# Searching crystals of space group P312 that contain oxygen for a chosen minimum direct gap

We have 12 crystals of space group P312 that contain oxygen and want one whose minimum direct gap is 1.6 eV, plus or minus 0.1 eV. One candidate at a time, we calculate it with r2SCAN in VASP 6.6.1. Just so it's clear, the relaxation of the structures was done earlier, with PBE.

What we already know for every candidate is the mean atomic mass, listed here.

| candidate | mean atomic mass (u) |
|---|---|
| MoGePbO6 | 52.4 |
| LaTiAsO6 | 39.7 |
| SrMoGeO6 | 39.1 |
| BaMoGeO6 | 44.7 |
| LaTiBiO6 | 54.6 |
| CaMoGeO6 | 33.9 |
| LaTiTaO6 | 51.5 |
| LaHfTaO6 | 66.0 |
| LaTiSbO6 | 44.9 |
| PbSbAsO6 | 55.5 |
| LiNiClO6 | 21.9 |
| LaZrTaO6 | 56.3 |

So for crystals of space group P312 that contain oxygen, the earlier results suggest a rule: when the mean atomic mass is higher, the minimum direct gap is mostly larger too. We use that to pick candidates.

1. The first candidate is BaMoGeO6, which gives 2.0 eV.
2. We're over the target, so the next candidate should have a lower mean atomic mass. LaTiAsO6 has 39.7 u, and it comes out at 3.1 eV.
3. Against what the rule of thumb suggests, LaTiAsO6 takes us further from the target, which shows the mean atomic mass isn't the whole story. Since that's too high, we look for a lower mean atomic mass. For CaMoGeO6 the mean atomic mass is 33.9 u, and the result is 2.4 eV.
4. Since that's too high, we look for a lower mean atomic mass. For LiNiClO6 the mean atomic mass is 21.9 u, and the result is 1.6 eV.

That is within the tolerance, so this crystal is the one we were looking for, found after four runs.